A target band gap among crystals that contain selenium

Among 13 crystals that contain selenium, one with a band gap of 3.469 eV is sought, within 0.080 eV. The candidates are calculated one by one with PBE0@PBE in GPAW 26.7.0. The structures used here come from an earlier relaxation with r2SCAN. For every candidate, the mean atomic mass is already available. The list follows.

```
candidate,structure,mean atomic mass (u)
Zn2CdSe3,P3m1,80
SrSe,rock salt,83
Zn3SeS2,Cm,57
Na3Y3Se5S,Cm,64
Sn2SeS3,C2,69
Cs2Y2Hg2SeS5,Amm2,90
LiSe,P6_3/mmc,43
CdPbSeS,Pmm2,108
Pb6Te3SeS2,Cm,147
Cd4HgSe5,P6_3mc,105
Ga2SeS,Pmn2_1,63
Pb6Te3Se2S,Cm,151
Cd3Se2S,P3m1,88
```

The choice of candidate relies on earlier results for crystals that contain selenium. In those results, the band gap is mostly smaller where the mean atomic mass is higher. For Pb6Te3Se2S, the first candidate, the band gap is 1.502 eV. The value falls short of the target. The search moves to a lower mean atomic mass. SrSe has 83 u and gives 3.865 eV. By a straight line through the last two results, the target lies near a mean atomic mass of 94 u. The next candidate is Cs2Y2Hg2SeS5, with 90 u. It gives 3.483 eV. This matches the target of 3.469 eV within the tolerance. The search ends with this crystal.